The aim is to find, among 9 crystals that contain nitrogen, one with a band gap of 1.76 eV (tolerance 0.07 eV). Candidates are calculated one by one using optB88-vdW in SIESTA. All structures were relaxed with PBE+D3(BJ) in an earlier step, and were not relaxed again for these calculations.

Known values of mean atomic mass for all candidates:

```
candidate    structure  mean atomic mass (u)
Al3Ga3Sb2N4       Amm2                    49
ScB7N8            Cmm2                    15
B5SbN6           P-6m2                    22
ScB5N6           P-6m2                    15
GaB3AsN3          Pmm2                    27
AlGaBN3         P6_3mc                    25
AlGa3B4P4N4      P-6m2                    29
MoN           P6_3/mmc                    55
AlB7N8            Cmm2                    13
```

For crystals that contain nitrogen, earlier results link a higher mean atomic mass to a smaller band gap in most cases, so candidates were chosen with this in mind.

A first calculation for GaB3AsN3 returns 0.81 eV. Too low. Moving to a lower mean atomic mass, the search takes ScB7N8, at 15 u, which returns 1.71 eV. The search ends with this crystal, whose result is within the tolerance.